### LiNi2Sn (Heusler): finding the biaxial strain in the (110) plane that gives the wanted Fermi velocity

For LiNi2Sn (Heusler), which biaxial strain in the (110) plane gives a Fermi velocity of 5.085 ×10⁵ m/s? A result within 0.010 ×10⁵ m/s counts. We find out with PBEsol+SOC in the unnamed plane-wave code. The geometry of each crystal was relaxed earlier, using PBE. Only a fixed set of settings can be run: -2, -1, 0, +1 and +2 %.

We start at 0 %. The result is 5.155 ×10⁵ m/s. The result is too high. To see which way to go, we need a second run. At +1 % we get 5.083 ×10⁵ m/s. That is within the tolerance, so the search stops here.